The task: find, among 11 crystals that contain strontium, one with a formation energy of −2.9306 eV/atom, to within 0.1000 eV/atom. Each candidate is calculated separately with PBEsol in the unnamed code.

The table lists the volume per atom for each candidate. These values come from earlier calculations.

| candidate | volume per atom (Å³) |
|---|---|
| Sr6SiSN2 (P4/mmm) | 25.7 |
| Sr2ZrO4 (I4/mmm) | 15.2 |
| SrLi (CsCl type) | 36.6 |
| SrZr3O6 (P4/mmm) | 13.7 |
| Sr3SeS2 (P-3m1) | 27.6 |
| BaSrTiNbO6 (Pmmm) | 12.7 |
| BaSrZr2O6 (Fm-3m) | 14.4 |
| KSrZr2O6 (P4/mmm) | 14.3 |
| CsSrGa4H4 (P2/m) | 18.0 |
| Sr2VO4 (I4/mmm) | 12.8 |
| SrAlGaS4 (P4/nbm) | 22.9 |

Earlier results for crystals that contain strontium give a useful rule. A larger volume per atom mostly comes with a higher formation energy. So the volume per atom guides the choice.

The first candidate is SrLi. Its formation energy comes out at 0.0257 eV/atom. Above the target. Next candidate: CsSrGa4H4, with a smaller volume per atom of 18.0 Å³. Result: −0.2783 eV/atom. This is too high. So the next crystal should have a smaller volume per atom. We take BaSrTiNbO6, with volume per atom 12.7 Å³. It gives −3.1056 eV/atom. From a straight line through the two most recent points, a volume per atom of about 13.0 Å³ is expected to meet the target. Among those left, Sr2VO4 (12.8 Å³) is nearest, and its result is −2.8665 eV/atom. So this is the crystal we were looking for.